The question addressed here is the pressure needed for the lattice parameter a of TaVMoSi6 (P2) to reach 4.650 Å within 0.003 Å. It is answered by PBE calculations run in CP2K 2026.2. Calculations are available only at 0, 1.5, 3 and 6 GPa.

The first run, at 0 GPa, gives 4.666 Å. It is known that pressure usually shortens the lattice parameters. Given a result that is too high, the search continued with 3 GPa, which gave 4.639 Å. A straight line through the last two runs reaches the target at about 1.8 GPa. The nearest available setting is 1.5 GPa, which gives 4.652 Å. The result is close enough to 4.650 Å to lie within the tolerance, so the search stops here.